# Which of the films with (110) faces that contain oxygen has the wanted ionisation energy

Our goal is an ionisation energy of 6.8 eV, within 0.1 eV, among 9 films with (110) faces that contain oxygen. We run HISS in the unnamed plane-wave code on one candidate at a time. All structures used here were first relaxed with HSE06. For each candidate, the band gap is known from previous calculations:

| candidate | crystal structure | film | band gap (eV) |
|---|---|---|---|
| HfO2(110) | Pca2_1 | 3.6 Å | 6.396 |
| MoO2(110) | fluorite | 8.7 Å | 2.897 |
| MgSiO3(110) | Cmcm | 10.3 Å | 6.183 |
| Ti3Pb2O8(110) | C2/m | 10.6 Å | 4.354 |
| TiO2(110) | Pbcn | 7.0 Å | 5.331 |
| ZrO2(110) | P2_1/c | 10.9 Å | 6.037 |
| Ca2Ge3O8(110) | C2/m | 5.1 Å | 5.784 |
| NiMoO4(110) | Cmcm | 14.1 Å | 3.901 |
| Sr2SnO4(110) | Cmce | 13.0 Å | 4.828 |

Within films with (110) faces that contain oxygen, earlier results link the two properties. Crystals with a larger band gap mostly have a higher ionisation energy, and we pick the next candidate with this in mind.

For HfO2(110), the first crystal we try, the result is 8.0 eV. Since the result is too high, the next candidate should have a smaller band gap. We take TiO2(110) (5.331 eV) and get 9.3 eV. The result for TiO2(110) breaks the rule of thumb, a reminder that the band gap is not the only factor. The search continues. We are above the target. The next crystal, NiMoO4(110), has a smaller band gap (3.901 eV) and gives 6.9 eV. This crystal meets the target of 6.8 eV within the tolerance, so we stop after three runs.